## Screening crystals that contain niobium for a target maximum zone-centre phonon frequency without LO shift

The 13 crystals that contain niobium are searched for a maximum zone-centre phonon frequency without LO shift of 859.0 cm⁻¹, within 20.0 cm⁻¹, by calculating one candidate at a time with MACE-MPA-0 in MACE.

The candidates, with their known mean atomic mass:

\begin{tabular}{lrr}
\hline
candidate & structure & mean atomic mass (u) \\
\hline
KCaHfNbO6 & F-43m & 45 \\
TiNbAl2Co8 & R3m & 56 \\
LuNbSiGeO8 & I-4m2 & 41 \\
NbCoCuAg & Pmmm & 81 \\
TaNb3CN3 & R3m & 64 \\
Ta2Nb2C3 & R3m & 83 \\
Ta3Nb3CN2 & P3m1 & 96 \\
NbPdSi & P-62m & 76 \\
NbSiO4 & R-3m & 31 \\
NbMo7 & C2/m & 96 \\
NbInO4 & Cmmm & 45 \\
Nb3Co3SiGe2 & P-6 & 70 \\
Hf3Nb2MoN6 & P-3m1 & 75 \\
\hline
\end{tabular}

In earlier results for crystals that contain niobium, the maximum zone-centre phonon frequency without LO shift is mostly lower where the mean atomic mass is higher. Candidates are chosen accordingly.

The first candidate is TiNbAl2Co8, with a maximum zone-centre phonon frequency without LO shift of 354.7 cm⁻¹. Too low. Next is LuNbSiGeO8, whose mean atomic mass is lower at 41 u, giving 983.7 cm⁻¹. Too high. Next is KCaHfNbO6, whose mean atomic mass is higher at 45 u, giving 860.5 cm⁻¹. With the result inside the tolerance of the target, this crystal is the one sought. The search took three runs.